# Search among crystals of space group Imm2 for a target maximum zone-centre phonon frequency without LO shift

This search looked for a maximum zone-centre phonon frequency without LO shift of 862 cm⁻¹, within 30 cm⁻¹, among 12 crystals of space group Imm2. The maximum zone-centre phonon frequency without LO shift was computed candidate by candidate with PET-OMat-S in UPET 0.3.1.

Each candidate's mean atomic mass was available in advance and is tabulated here.

| candidate | mean atomic mass (u) |
|---|---|
| ZnHg2SeS2 | 101.61 |
| Ga5P4N | 48.65 |
| Cd3TeSeS | 95.98 |
| FeNi2Pt2 | 112.68 |
| Ga2InSbN2 | 67.34 |
| Hf2CoNi2Si4 | 71.74 |
| CuAuSn2 | 124.48 |
| CoIrRuSi6 | 57.86 |
| B7As2P3N2 | 24.75 |
| TiTaVN3 | 53.63 |
| Nb2GeS | 72.63 |
| CaSi6N8 | 21.38 |

The search drew on earlier results for crystals of space group Imm2, in which a higher mean atomic mass mostly coincided with a lower maximum zone-centre phonon frequency without LO shift. Candidate 1, CuAuSn2, gave a maximum zone-centre phonon frequency without LO shift of 213 cm⁻¹. Too low. A lower mean atomic mass was sought, and Ga5P4N, at 48.65 u, gave 544 cm⁻¹. The result lay below the target. The next candidate, CaSi6N8, had a lower mean atomic mass (21.38 u) and gave 1074 cm⁻¹. A linear estimate from the last two results placed the target near a mean atomic mass of 32.29 u. The closest candidate left was B7As2P3N2, at 24.75 u, which gave 882 cm⁻¹. It matched 862 cm⁻¹ within the tolerance, which identified it as the crystal looked for. The search took four runs.